Selecting a crystal from crystals of space group Pm-3n by its density

The aim of this numerical experiment is to find, among 12 crystals of space group Pm-3n, one whose density is 6.204 g/cm³ within 0.200 g/cm³. The density is calculated with CHGNet 0.3.0 in the chgnet package, one candidate at a time.

For every candidate the mean atomic mass is known in advance, and it is given in the table below.

```
candidate  mean atomic mass (u)
V3Al                       45.0
Mo3Si                      79.0
Mn3Al                      47.9
Nb3Al                      76.4
VGe3                       67.2
Ti3Ir                      84.0
Ti3Hg                      86.0
V3Ga                       55.6
AlMo3                      78.7
Nb3Ir                     117.7
Ti3Sb                      66.3
IrMo3                     120.0
```

Since earlier results for crystals of space group Pm-3n show a higher density mostly accompanying a higher mean atomic mass, this relation serves as a guide in the search.

The calculation for Nb3Al, the first candidate, yields 7.180 g/cm³. To bring the value down toward the target, a crystal with a lower mean atomic mass is chosen next: Ti3Sb, at 66.3 u, which gives 6.171 g/cm³. This crystal thus meets the target within the tolerance, which concludes the search after two runs.